## On the biaxial strain in the (001) plane required for a target volume per atom in La2Au3Sb (Pmm2)

For La2Au3Sb (Pmm2), the biaxial strain in the (001) plane is sought at which the volume per atom comes to 25.960 Å³, with a tolerance of 0.020 Å³. Each run uses PBE as implemented in SIESTA. The available runs are restricted to the settings -0.5, 0, +0.5 and +1 %.

The first run, at +1 %, gives 26.098 Å³. The last value was too high. Because stretching a crystal usually gives it more volume, the search continued at +0.5 %, where the value is 25.956 Å³. With this result the target of 25.960 Å³ is met within the tolerance, and the search ends. Interpolation between the runs places exactly 25.960 Å³ at about +0.514 %.